## Finding the thickness of a hydrogen-capped film with (11-20) faces that gives SiGe (wurtzite) a chosen band gap

The question now is at which thickness of a hydrogen-capped film with (11-20) faces the band gap of SiGe (wurtzite) reaches 2.311 eV, to within 0.050 eV. I answer it with PBE calculations in GPAW 26.7.0. I can only run the calculation at 5.9, 7.9, 9.9 and 11.9 Å, so I will restrict the search to these settings.

I begin at 7.9 Å, which gives 1.809 eV. The value is too low. With only one run I cannot yet tell in which direction to move, so I make a second run at 5.9 Å, which gives 2.327 eV. This is close enough to the target of 2.311 eV, and the search ends after two runs.